To find which of 11 crystals of space group P4/mmm reaches a maximum zone-centre phonon frequency without LO shift of 752 cm⁻¹ within 20 cm⁻¹, the candidates are calculated in turn with PET-OMat-S in UPET 0.3.1.

The following table gives the mean atomic mass of every candidate, which is known in advance.

```
candidate  mean atomic mass (u)
Sr2ZrPbO6                    57
Ta3NbMo4                    127
NbRu3Si2                     75
SrCaLi2H6                    15
ZrHfPd6                     114
K2SnPbBr6                    88
La2AlGaO6                    47
Nb3AlRu2                     85
LaYV2O6                      43
NbZn2Fe                      70
PtRhIr2                     171
```

In earlier results for crystals of space group P4/mmm, the maximum zone-centre phonon frequency without LO shift mostly falls as the mean atomic mass rises, so that a higher mean atomic mass goes with a lower maximum zone-centre phonon frequency without LO shift. The candidates are chosen accordingly.

For the first candidate, Ta3NbMo4, the calculation gives 238 cm⁻¹. Because the value is too low, the search turns to NbZn2Fe, which has a lower mean atomic mass (70 u). The calculation gives 244 cm⁻¹. To bring the value up, the next candidate should have a lower mean atomic mass. The choice is SrCaLi2H6, at 15 u, which gives 1307 cm⁻¹. By a straight line through the two latest results, the target lies near a mean atomic mass of 44 u. So next is LaYV2O6, at 43 u: 736 cm⁻¹. This value matches 752 cm⁻¹ within the tolerance, so this crystal is the one that was looked for.